This page tracks a search among 9 crystals of three elements. The goal is a band gap of 1.313 eV, give or take 0.080 eV. Candidates are calculated one by one with PBE in GPAW. Before these calculations, all structures had been relaxed with PBEsol.

The mean atomic mass is already known for every candidate. It is listed below.

```
candidate  structure  mean atomic mass (u)
LiPdPt3       P2_1/m                 139.7
Al2CO          P-6m2                  20.5
TaCo4W         F-43m                 100.1
ZrHfO4          Pmmn                  55.6
NiRuSi2       P4/mmm                  54.0
Cd5SeS4         Imm2                  76.9
ZnGeN2        Pna2_1                  41.5
TiSn3O6       P4/mmm                  50.0
HfSnS4          Cmmm                  70.9
```

The choice is guided by earlier results for crystals of three elements. They show that a higher mean atomic mass mostly comes with a smaller band gap.

Candidate 1 is TaCo4W. It gives 0.000 eV.

This is too low. So we pick a crystal with a lower mean atomic mass: HfSnS4, at 70.9 u. It gives 0.000 eV.

The value falls short. ZnGeN2 has a lower mean atomic mass, namely 41.5 u. We calculate it and get 1.915 eV.

From a linear estimate, the target sits at a mean atomic mass of about 50.7 u. TiSn3O6 (50.0 u) is the closest candidate left. We get 1.296 eV.

This crystal meets the target of 1.313 eV within the tolerance. We stop here, after four runs.